Among 15 crystals that contain gallium, one with a static permittivity of 14.05, within 2.00, is sought. Calculations use PBEsol in the unnamed code, one candidate per run. Candidate minimum direct gaps from earlier calculations are tabulated below.

| candidate | structure | minimum direct gap (eV) |
|---|---|---|
| Al2GaB2N5 | R3m | 3.52 |
| Al3GaO6 | R-3 | 4.85 |
| AlGa2P3 | I-4m2 | 1.67 |
| ZnGa2O4 | spinel | 2.69 |
| GaS | Pnnm | 2.15 |
| Y2ScGaN4 | R3m | 1.30 |
| GaIn3O6 | R3 | 1.45 |
| YAl2GaN4 | Pm | 2.66 |
| Al2GaN3 | P6_3mc | 3.14 |
| Ga2O3 | C2/m | 2.24 |
| Al3Ga2AsP4 | R3m | 1.54 |
| Ga2BP3 | Cmc2_1 | 1.40 |
| Al2GaP3 | P3m1 | 2.02 |
| Sc2Ga2InN5 | C2/m | 2.00 |
| Al2Ga2SnO8 | C2/m | 2.91 |

Among crystals that contain gallium, minimum direct gap and static permittivity mostly move in opposite directions in earlier results: a larger minimum direct gap goes with a lower static permittivity. The search uses this.

Candidate 1: AlGa2P3. Result: 11.90. Since the value falls short of the target, Al3Ga2AsP4 is chosen next for its smaller minimum direct gap of 1.54 eV. Result: 11.66. Contrary to expectation, the result for Al3Ga2AsP4 moved away from the target. This shows that the minimum direct gap does not account for everything. The search continues from here. Since the value falls short of the target, Ga2BP3 is chosen next for its smaller minimum direct gap of 1.40 eV. Result: 12.32. This is the crystal sought, and the search ends.